We want the volume per atom of CaMgAsI (Pmm2) to come to 35.85 Å³, give or take 0.03 Å³, and we look for the biaxial strain in the (001) plane that does this. Each run is a PET-OMat-S+D3(BJ) calculation in UPET 0.3.1. The available settings are 0, +1, +2 and +3 %, and no others can be used for a run.

Our first calculation is at +3 %. It gives 36.01 Å³. The value so far is too high. Since stretching a crystal usually gives it more volume, the next run uses +2 %, which gives 35.86 Å³. With this, we are within the tolerance of the target, and no further runs are needed.